The goal is a crystal with a mean nearest-neighbour distance of 1.98 Å. A deviation of up to 0.03 Å is accepted. There are 11 crystals of space group P-43m to choose from. We calculate them one by one with PET-MAD-S 1.6 in UPET. The table below gives the known mean atomic mass of each candidate.

```
candidate,mean atomic mass (u)
VHgPb3P4,110.8
Zn4Te3S,84.5
Ga4PN3,44.0
Al4PN3,22.6
InB3N4,25.4
Si3PbC4,42.4
Si3GeC4,25.6
In4PN3,66.5
Y4P2S3,57.1
BaNaIn3P4,69.9
VCu3Se4,69.7
```

Earlier results for crystals of space group P-43m show that those with a higher mean atomic mass mostly have a larger mean nearest-neighbour distance. This guides the choice of candidate.

BaNaIn3P4 is calculated first. It gives 2.66 Å. Too high. The next candidate should have a lower mean atomic mass. InB3N4, at 25.4 u, gives 1.71 Å. From the last two results, a linear estimate gives a mean atomic mass of about 38.0 u. Among the remaining crystals, Si3PbC4 is nearest, at 42.4 u. The calculation gives 1.96 Å. This crystal meets the target of 1.98 Å. No more candidates need testing.